Finding the share of As replaced by Sb at which GaIn5As6 (Cm) reaches a target volume per atom

Goal: find the share of As replaced by Sb that gives GaIn5As6 (Cm) a volume per atom of 27.671 Å³, to within 0.300 Å³. Method: SevenNet-l3i5+D3(BJ) in SevenNet. Only 0, 16.7, 50, 83.3 and 100 % can be used as settings.

Starting at 83.3 % gives 32.836 Å³. This is too high. One run does not show which way to go. So a second run is made at 100 %. It gives 33.958 Å³. The linear estimate from the last two runs is about 6 %. We take 0 %, the closest available setting. The result is 27.623 Å³. That is close enough to 27.671 Å³. We stop here.